This search looks for the share of Si replaced by Ge that gives MoSi2 (P6_222) a formation energy of -0.25 eV/atom, with a tolerance of 0.02 eV/atom. All runs use vdW-DF3-opt1 in Quantum ESPRESSO. The available settings are limited to 0, 33.3, 50, 83.3 and 100 %.

Starting at 100 % gives a value of -0.12 eV/atom. With the extreme setting, the first result was too high. The search therefore continued on the one remaining side with 83.3 %, which gave -0.16 eV/atom. By a straight line through the two latest values, the target lies at about 46 %. At 50 %, the nearest setting, the result is -0.26 eV/atom. This is within the tolerance. The search ends after three runs.